Determination of the number of layers that sets the minimum direct gap of ZrS2 (CdI2 type)

The aim is to find the number of layers at which ZrS2 (CdI2 type) has a minimum direct gap of 1.617 eV, within 0.004 eV. The minimum direct gap is calculated with PBE+D3(BJ) in GPAW 26.7.0. Only the settings 1, 2, 3 and 4 layers are accessible to the calculations.

The first run, at 2 layers, gives 1.639 eV. The result exceeds the target, and one run gives no direction. The second run, at 4 layers, yields 1.593 eV. The target lies between the results at 2 layers and 4 layers, so the next run is at 3 layers, between them. It gives 1.620 eV. This is within the tolerance of the target, and the search stops after three runs.